## Selection among crystals that contain niobium by formation energy

This search looks for a crystal with a formation energy of -1.388 eV/atom, within 0.070 eV/atom, among 12 crystals that contain niobium. Each candidate is calculated separately with r2SCAN as implemented in VASP.

Values of mean nearest-neighbour distance for the candidates, as obtained in earlier calculations, are collected below.

| candidate | mean nearest-neighbour distance (Å) |
|---|---|
| Ca2TiNbO6 (P4/mmm) | 2.0980 |
| TaNbMo2As8 (Cm) | 2.5781 |
| NbBiO4 (Cmmm) | 2.0402 |
| Zr3HfNbC3N2 (Imm2) | 2.2646 |
| Ta3Nb3C2N (P3) | 2.1696 |
| Ti2Nb2CN3 (P4mm) | 2.1289 |
| NbAlCo2 (Heusler) | 2.5679 |
| Na2TaNbSe6 (R3) | 2.5101 |
| Ti5NbN6 (P-3m1) | 2.1239 |
| Ti6Nb2Si7Ge (Pmmm) | 2.5957 |
| NbMo2N3 (P-6) | 2.0364 |
| TaNb2WP4 (Amm2) | 2.4963 |

Within crystals that contain niobium, earlier results associate a larger mean nearest-neighbour distance mostly with a higher formation energy, which guides the choice.

The search begins with Ta3Nb3C2N, which gives -0.797 eV/atom.

With the value too high, the next choice is NbBiO4, whose mean nearest-neighbour distance of 2.0402 Å is smaller. The calculation gives -2.175 eV/atom.

From the last two results, a linear estimate locates the target at a mean nearest-neighbour distance of about 2.1141 Å. Ti5NbN6, at 2.1239 Å, is the closest candidate left and gives -1.844 eV/atom.

This is below the target, so a crystal with a larger mean nearest-neighbour distance is taken next: Ti2Nb2CN3, with a mean nearest-neighbour distance of 2.1289 Å. It gives -1.428 eV/atom.

With this result the target of -1.388 eV/atom is met within the tolerance, and the search among the crystals ends here.